For Ta2O5 (Pmm2), the question was at which biaxial strain in the (001) plane its minimum direct gap would equal 2.588 eV, within 0.010 eV. It was answered with PBEsol calculations run in SIESTA. Relaxed structures were taken from prior PBE calculations. Runs were possible only at -2, -1, 0, +1 and +2 %.

A first run was made at 0 %, giving 2.528 eV. The result lay below the target, and a second point was needed to find the direction. At +2 % the value was 2.354 eV. From the last two runs, a linear estimate placed the target near -0.7 %. The closest setting that could be used was -1 %, where the value was 2.583 eV. The result matched the target of 2.588 eV within the tolerance, and no further runs were made.

The table below lists all runs described above, in the order in which they were made.

```
strain (%)  minimum direct gap (eV)
0                             2.528
2                             2.354
-1                            2.583
```